Picking one of the crystals that contain tin by its mean nearest-neighbour distance

Out of 14 crystals that contain tin, I wanted one whose mean nearest-neighbour distance came to 1.75 Å within 0.04 Å. I ran CHGNet 0.3.0 calculations in the chgnet package, one candidate after another. Each candidate's mean atomic mass was known in advance and is given here.

```
candidate          structure  mean atomic mass (u)
Si3Sn                    R3m                 50.74
InCuAu2Sn               P3m1                138.20
Ta3SnS6             P6_3/mcm                 85.39
SnPb3S4                 Cmmm                108.57
CsSnF3      cubic perovskite                 61.72
Au5Sn                    R32                183.93
Sr2TiSnO6              Fm-3m                 43.78
PtSi2SnC2               Imm2                 65.66
SiSn3O8                 C2/m                 42.68
Ge2SnTeSe2              P3m1                 91.59
Sn3N4                 P6_3/m                 58.88
Ge3SnO8                 C2/m                 38.72
KScSn2O6              P4/mmm                 41.75
SnSiO4                  P312                 35.13
```

For crystals that contain tin, a higher mean atomic mass had mostly gone with a larger mean nearest-neighbour distance in earlier results. I chose candidates with that in mind.

I started with Ta3SnS6, which gave 2.52 Å. That was too high, so I took a crystal with a lower mean atomic mass next: SnSiO4, with a mean atomic mass of 35.13 u. It gave 1.77 Å. Since that was close enough to 1.75 Å, this crystal was the one sought.